Here the pressure is varied until the volume per atom of ZrAl3 (I4/mmm) comes to 16.19 Å³, allowing 0.05 Å³ either way. Each run is an r2SCAN calculation in GPAW. Of all the settings one might want, only 0, 2.5, 5 and 7.5 GPa can actually be computed.

The first calculation is at 0 GPa and yields 17.22 Å³. So far the result is too high, and because pressure lowers the volume per atom, the search moves to 5 GPa. That run gives 16.52 Å³.

Fitting a straight line to the last two runs gives roughly 7.4 GPa. Taking the nearest available setting, 7.5 GPa, the result is 16.21 Å³. This result is close enough to 16.19 Å³, and the search ends after three runs.

Here are all the runs described above, in the order they were made:

| pressure (GPa) | volume per atom (Å³) |
|---|---|
| 0 | 17.22 |
| 5 | 16.52 |
| 7.5 | 16.21 |